For PdTe2 (CdI2 type), I look for the strain along [1-100] under uniaxial stress at which the volume per atom comes to 25.04 Å³, within 0.01 Å³, using r2SCAN in the unnamed code. I can run the calculations at -2, -1, 0, +1 and +2 % and at no other settings.

I start at +1 % and get 25.18 Å³.

So far the value comes out too high. I choose -1 % next because stretching a crystal usually gives it more volume, and it gives 25.04 Å³. That result is close enough to 25.04 Å³, and the search ends after two runs.